A target electron affinity among films that contain arsenic

The aim is to find, among 10 films that contain arsenic, one with an electron affinity of 3.990 eV (tolerance 0.040 eV). Each candidate is calculated in turn with PBE in CP2K. Structures were relaxed beforehand with PBEsol. Below are the band gaps of the candidates, as found in earlier calculations.

| candidate | crystal structure | film | band gap (eV) |
|---|---|---|---|
| Al4AsP3(010) | Cm | 9.8 Å | 0.9 |
| Ga5SbAs4(010) | Imm2 | 10.2 Å | 0.3 |
| GaAlAs2(11-20) | R3m | 8.0 Å | 1.1 |
| Al2SbAs(11-20) | P3m1 | 4.2 Å | 1.7 |
| AlGaAsN(11-20) | P3m1 | 3.6 Å | 2.3 |
| InBAsN(11-20) | R3m | 3.5 Å | 1.7 |
| Ga5SbAs2P2(100) | Imm2 | 8.0 Å | 0.6 |
| Ga3In2As5(100) | C2 | 9.2 Å | 0.7 |
| B3BiSbAs(11-20) | P3m1 | 3.7 Å | 1.0 |
| BaSrHgAs2(11-20) | P3m1 | 6.9 Å | 1.0 |

Following earlier results for films that contain arsenic, in which a larger band gap mostly came with a smaller electron affinity, the choice is made accordingly.

Starting with B3BiSbAs(11-20), the electron affinity comes out as 3.805 eV. Since the value is too low, we pick Ga3In2As5(100) with its smaller band gap (0.7 eV) and obtain 3.920 eV. A straight line through the last two results puts the target at a band gap of about 0.5 eV. Closest among those left is Ga5SbAs2P2(100) (0.6 eV), which gives 4.010 eV. This lies close enough to the target of 3.990 eV, which makes this crystal the answer.